### Tuning the minimum direct gap of BaS2 (C2/c) by biaxial strain in the (001) plane

This search varies the biaxial strain in the (001) plane for BaS2 (C2/c). The target is a minimum direct gap of 2.00 eV, give or take 0.01 eV. The calculations use r2SCAN in Quantum ESPRESSO 7.5. Structure relaxation was done separately, with PBEsol. Runs are possible only at 0, +1, +2 and +3 %.

First run: at 0 %, the value is 1.88 eV.

The first run sat at the edge of the available settings. Its value came out too low. All remaining candidates lie on one side, and +2 % is next. It yields 1.99 eV. This result meets the target. The search stops after two runs.